For La4Ni3O8 (I4/mmm), what pressure gives a change in volume per atom of -3.5 % within 0.2 %? Calculations with r2SCAN, done in VASP, will tell us. Keep in mind that the search is limited to the settings 2, 4, 6 and 8 GPa, because runs can only be carried out at these.

At 8 GPa, the starting point, the calculation yields -4.7 %.

We started at the edge of the range of settings. That result was too low, which left only the settings on one side as candidates. Of these, 6 GPa came next, with a result of -3.6 %.

The value is within the tolerance, which completes the search after two runs.